Finding the pressure that gives ReB2 (P6_3/mmc) the wanted lattice parameter a

Question: which pressure brings the lattice parameter a of ReB2 (P6_3/mmc) to 2.8867 Å, within 0.0010 Å? We use PET-OMat-S calculations in UPET 0.3.1 to find out. Pick the setting from this list: 0, 2, 4 and 8 GPa. Other values cannot be run.

We start at 4 GPa. The result is 2.8995 Å. So far the result is too high. We use a known fact here: pressure usually shortens the lattice parameters. This points to 8 GPa, which gives 2.8873 Å. The result is within the tolerance. The search is done.